# Finding the share of P replaced by N that sets the lattice parameter c of In2AsP (R3m)

The task is to find the share of P replaced by N at which In2AsP (R3m) has a lattice parameter c of 19.90 Å, within 0.03 Å. Each trial is a PET-OMAD-S calculation in UPET. The calculations can be carried out only at the following settings: 0, 25, 50, 75 and 100 %.

Starting at 25 %, the result is 20.40 Å. We are above the target, but with only one point we cannot say which way to move. A run at 75 % gives 19.89 Å. That result is close enough to the target of 19.90 Å, and the search ends after two runs. Interpolated between the runs, the setting for exactly 19.90 Å comes out at about 74.0 %.